## Screening crystals of space group Cm for a target effective hole mass

Task: find which of 16 crystals of space group Cm has an effective hole mass of 1.445 mₑ, within 0.050 mₑ. Effective hole mass calculated one candidate at a time with PBE in VASP 6.6.1. Known values of band gap from previous calculations, per candidate:

```
candidate,band gap (eV)
ZnCd5S6,1.12
HfSi4C5,1.34
MgCdSeS,1.66
MgZn2HgTe4,0.57
Sc2HfSiO7,4.44
Al2GaB3P6,0.56
CdPbSeS,1.27
RbLaZrHfO6,3.22
KNaAg2Se2,0.47
Al3B3Bi2SbAs3,0.43
ZnPb4Te3S2,0.77
MgSnPb3Te2Se3,0.48
Al2InSb2As,0.38
Al6Sb5P,0.97
Sc2GeSnTe5,0.46
AlGa3In3BN8,0.67
```

Earlier results for crystals of space group Cm show that a larger band gap mostly goes with a larger effective hole mass. This guides the choice of candidates here.

Start with Al2GaB3P6: 0.323 mₑ. To bring the result up, HfSi4C5 is calculated next, with a larger band gap of 1.34 eV. It gives 0.946 mₑ. Linear estimate puts the band gap at about 1.96 eV, so MgCdSeS (1.66 eV) is next. It gives 0.519 mₑ. Against the heuristic: MgCdSeS is further from the target. Band gap is not all that counts. Continuing. To bring the result up, RbLaZrHfO6 is calculated next, with a larger band gap of 3.22 eV. It gives 1.415 mₑ. This crystal fits. No further candidates checked.